The question is which of 14 crystals of space group I-4m2 that contain phosphorus has an elastic constant C13 of 81 GPa, within 2 GPa. We calculate the elastic constant C13 with PET-OMAD-S in UPET, one candidate at a time.

So before starting, here is the mean nearest-neighbour distance of each candidate, as found in earlier calculations.

```
candidate	mean nearest-neighbour distance (Å)
BaGaCuP2	2.60
Al2In3P5	2.46
AlB2AsP2	2.08
AlIn2Sb2P	2.62
In2BP3	2.30
Al3As2P	2.42
Al3AsP2	2.39
In3AsP2	2.57
Al5As2P3	2.40
Ga3SbP2	2.42
Ga3BiP2	2.44
AlIn2SbP2	2.52
AlGa2As2P	2.41
GaB2P3	2.05
```

Earlier results for crystals of space group I-4m2 that contain phosphorus show that those with a larger mean nearest-neighbour distance mostly have a lower elastic constant C13. That gives us a way to choose the next candidate.

Let's begin with AlIn2SbP2. Its elastic constant C13 is 49 GPa. Too low. We go to a smaller mean nearest-neighbour distance and take AlB2AsP2, whose mean nearest-neighbour distance is 2.08 Å. That gives 82 GPa. That meets the target of 81 GPa within the tolerance, so this crystal is the answer. The search took two runs.